### The band gap across crystals that contain nitrogen and the choice of a candidate

We search 11 crystals that contain nitrogen for a crystal with a band gap of 3.45 eV, accepting deviations up to 0.10 eV. Each candidate is calculated separately with PBE+D3(BJ) in Quantum ESPRESSO. As a preliminary step, the crystal structures had been relaxed with PBEsol, and these structures were then used unchanged. The following table lists the mean atomic mass of each candidate, which is already known.

| candidate | structure | mean atomic mass (u) |
|---|---|---|
| Ca6AsPN2 | P4/mmm | 37.4 |
| GaInN2 | Pmc2_1 | 53.1 |
| Si3N4 | Fd-3m | 20.0 |
| Al2GaP2N | P3m1 | 33.3 |
| Cs2K2NCl | Pm | 65.6 |
| Sr6SbPN2 | P4/mmm | 70.6 |
| Ga2InAsN2 | P3m1 | 59.5 |
| Ca2AuN | Cmcm | 72.8 |
| AlN | P6_3/mmc | 20.5 |
| In2PN | P3m1 | 68.7 |
| GaN | zinc blende | 41.9 |

Earlier results for crystals that contain nitrogen show that those with a higher mean atomic mass mostly have a smaller band gap, and this guides the choice of the next candidate.

The first candidate is In2PN, for which the band gap comes out as 0.00 eV. Because the last result is too low, we move to Si3N4, whose mean atomic mass of 20.0 u is lower. The calculation yields 3.41 eV. That agrees with the target of 3.45 eV closely enough, so this is the crystal in question, and the search stops.